The biaxial strain in the (11-20) plane is adjusted until the minimum direct gap of CdS (NiAs type) lies within 0.02 eV of 1.04 eV. Each run uses HSE06@PBE as implemented in GPAW 26.7.0. The crystal structures had been relaxed with PBE before these calculations. The calculations are available only at the following settings: 0, +1, +2 and +3 %.

The search begins at 0 %, which gives 1.41 eV.
The first run was made at an extreme setting. Its result was too high. This left only the settings on one side as candidates. The next choice was +2 %, which gave 1.17 eV.
A linear estimate from the last two results points to about +3.1 %. The run at +3 %, the closest available setting, gives 1.05 eV.
With this result, the target of 1.04 eV is met within the tolerance. The search is complete.

The table below lists every run described above, in the order in which it was made.

| strain (%) | minimum direct gap (eV) |
|---|---|
| 0 | 1.41 |
| 2 | 1.17 |
| 3 | 1.05 |